### Determination of the biaxial strain in the (100) plane that yields a target strain normal to the plane in Mo4As3P (C2)

At which biaxial strain in the (100) plane does the strain normal to the plane of Mo4As3P (C2) come to -0.481 %, within 0.060 %? This is determined from PET-OMat-S calculations carried out in UPET. Within the present scheme, calculations are possible exclusively at -1, -0.5, +0.5 and +1 %.

The search begins at +1 %, where the value is -0.592 %.

The current value is too low. It is known that a crystal that is stretched in a plane usually gets thinner across it. The search therefore moves to -0.5 %, which yields 0.300 %.

Since the results at -0.5 % and +1 % bracket the target, an intermediate setting, +0.5 %, is chosen next. The value there is -0.298 %.

Neither +0.5 % nor +1 % gives a result within the tolerance, although they are neighbouring settings and the target, -0.481 %, lies between their results. The closest result is -0.592 %, for +1 %. A linear estimate places the target at about +0.81 %.